Which of 9 crystals of space group C2/m has a minimum direct gap of 2.265 eV, to within 0.100 eV? To answer this, candidates are calculated one after another with PBE+D3(BJ), using CP2K. Before the present calculations, PBEsol had been used to relax the crystal structures.

The mean atomic mass of each candidate is already known and is listed in the following table.

| candidate | mean atomic mass (u) |
|---|---|
| NaCu7O4 | 44.32 |
| LuGaO3 | 58.54 |
| Al2O3 | 20.39 |
| LiAg7O4 | 68.84 |
| TlCu7O4 | 59.43 |
| Mg2As2O7 | 28.22 |
| Ga2O3 | 37.49 |
| AlGaO3 | 28.94 |
| AlGaAg2O4 | 47.06 |

For crystals of space group C2/m, a higher mean atomic mass has mostly been accompanied by a smaller minimum direct gap in earlier results. This relation is used to direct the search. The first candidate is Mg2As2O7, whose minimum direct gap comes out as 3.141 eV. The result lies above the target. Accordingly, Ga2O3 was selected, whose mean atomic mass of 37.49 u is higher. Its calculation yielded 2.266 eV. The result matches the target of 2.265 eV, so this is the crystal that was looked for.